Searching crystals of three elements for a target mean nearest-neighbour distance

Among 14 crystals of three elements, we want one whose mean nearest-neighbour distance comes to 2.100 Å, within 0.040 Å. Calculations run one candidate at a time with SevenNet-l3i5 in SevenNet. For every candidate, the mean atomic mass is known in advance. Here they are:

| candidate | mean atomic mass (u) |
|---|---|
| Cu5AgSb2 (Amm2) | 84 |
| CrAgO2 (R-3m) | 48 |
| TaV3B4 (P-1) | 47 |
| Ca3ZnO4 (Pmm2) | 31 |
| GaAuTe2 (Cmmm) | 130 |
| Co4NiRu3 (Amm2) | 75 |
| BeSiP2 (R3m) | 25 |
| Na2InPb (F-43m) | 92 |
| Ti6GaSn (P-6m2) | 59 |
| ErTaO4 (I-4m2) | 69 |
| MnCrB8 (P2/m) | 19 |
| LiAl2Cd2 (P4/nmm) | 57 |
| NiRhAs (P4/nmm) | 79 |
| Zr3VN4 (Pm-3m) | 48 |

For crystals of three elements, earlier calculations suggest that the mean atomic mass and the mean nearest-neighbour distance tend to rise together: a higher mean atomic mass mostly means a larger mean nearest-neighbour distance. That guides which candidate to try. The search begins with LiAl2Cd2. Its mean nearest-neighbour distance is 2.782 Å. Being too high, this points towards a lower mean atomic mass. The candidate MnCrB8, with a mean atomic mass of 19 u, gives 1.788 Å. A linear estimate based on the last two results gives a mean atomic mass of roughly 31 u. Among those left, Ca3ZnO4 is closest at 31 u. Its result is 2.185 Å. From a straight line through the last two results, the target lies at a mean atomic mass of about 28 u. The best match left is BeSiP2, with 25 u, and it gives 2.180 Å. We are closing this search with no hit. Judging by the results so far and the rule we searched by, the mean atomic mass of the wanted crystal should lie between 19 u and 25 u. None of the untried candidates has a mean atomic mass in that interval. The closest was BeSiP2, with 2.180 Å.